The search ran over 8 crystals of space group P6/mmm, looking for a density of states near the Fermi level of 1.80 states/eV per atom within 0.06 states/eV per atom. Candidates were calculated one after another with PBE in ABINIT. Earlier calculations had already given us the mean nearest-neighbour distance of all the candidates. They are listed here.

```
candidate  mean nearest-neighbour distance (Å)
AgSn2                                     3.06
VB2                                       1.92
LuNi5                                     2.48
TiB2                                      1.96
MgB2                                      2.02
LuRu5                                     2.66
Si2Sn                                     2.68
LuTi5                                     2.78
```

For crystals of space group P6/mmm, earlier results suggested that when the mean nearest-neighbour distance was larger, the density of states near the Fermi level was mostly higher too. That steered the choice.

We picked LuTi5 to start with, and it came out at 1.97 states/eV per atom. That was too high, so the next crystal had a smaller mean nearest-neighbour distance. It was LuRu5, with 2.66 Å, and it gave 1.79 states/eV per atom. That matched 1.80 states/eV per atom, which made this the crystal we had been after.